For Zr2HfO6 (P-3m1), I searched for the pressure that gives a minimum optical phonon frequency of 90.6 cm⁻¹ within 0.6 cm⁻¹, using calculations with PBE in the unnamed code. Runs were possible only at 0, 2.5, 5, 7.5 and 10 GPa, so I had to choose from these values.

My first run, at 0 GPa, gave 87.6 cm⁻¹. Since I had started at one end of the range and the result was too low, I could only move in one direction. I chose 2.5 GPa next, and it gave 90.9 cm⁻¹. That is close enough to the target of 90.6 cm⁻¹, and the search ended after two runs.